For Mg2SnBr6 (single layer), the question is which biaxial strain in its plane gives an ionisation energy of 6.759 eV within 0.020 eV. Each run is an LDA calculation in GPAW. Structures used here come from an earlier relaxation with PBE. Calculations are available only at -3, -1.5, 0, +1.5 and +3 %.

The first run, at 0 %, gives 6.686 eV. Below target, direction unknown: a run at -1.5 % gives 6.600 eV. By linear estimate from the last two runs, the target lies near +1.3 %. The run at +1.5 %, the closest setting available, gives 6.770 eV. This value is close enough to 6.759 eV, so no further runs are needed. Total: three runs.